Among 15 crystals that contain barium, we look for one whose Debye temperature comes to 457 K, allowing 10 K either way. We calculate the Debye temperature with MACE-MPA-0 in MACE, one crystal at a time. We already know the mean atomic mass of every candidate. It is shown in the table below.

```
candidate     structure  mean atomic mass (u)
Ba2MgAs2         Cmc2_1                  89.8
BaSrTiSnO6         Pmmm                  48.8
Ba2SrHf2TiO9       Cmmm                  60.7
Ba4ZnCu2HgO8     I4/mmm                  66.9
BaSc2ZrO6        Pmc2_1                  41.4
BaCaHf2O6          P4mm                  63.0
Ba2AlSbO6         Fm-3m                  51.9
BaSr2O3            Cmcm                  60.1
Ba3Nb2SnO9        P-3m1                  57.4
Ba2HfTiO6        P4/mmm                  59.7
BaSrCd4As4        P-3m1                  97.4
Ba2TiTaO6        P4/mmm                  59.9
Ba3Au2O6         I4/mmm                  82.0
BaGe2PbO6        P4/mmm                  58.6
BaZr2PbO6          Cmcm                  62.3
```

Earlier results for crystals that contain barium show that those with a higher mean atomic mass mostly have a lower Debye temperature. We can use this to guide our choice among the candidates. We begin the search with Ba2HfTiO6. The result is 513 K. Since the value exceeds the target, the next candidate should have a higher mean atomic mass. The calculation for Ba4ZnCu2HgO8, whose mean atomic mass is 66.9 u, gives 254 K. A straight line through the last two results puts the target at a mean atomic mass of about 61.3 u. Of the candidates left, Ba2SrHf2TiO9 comes nearest, with 60.7 u, and it gives 505 K. A linear estimate from the last two results suggests a mean atomic mass of about 61.9 u. Among the crystals still left, BaZr2PbO6 is nearest, at 62.3 u. Its result is 428 K. Here the search stops without a result. If we follow the rule that guided it and look at the values gathered so far, the mean atomic mass we are after should be between 60.7 u and 62.3 u. No untried candidate sits inside those bounds. Of all the crystals we computed in four runs, BaZr2PbO6 came closest, with a value of 428 K.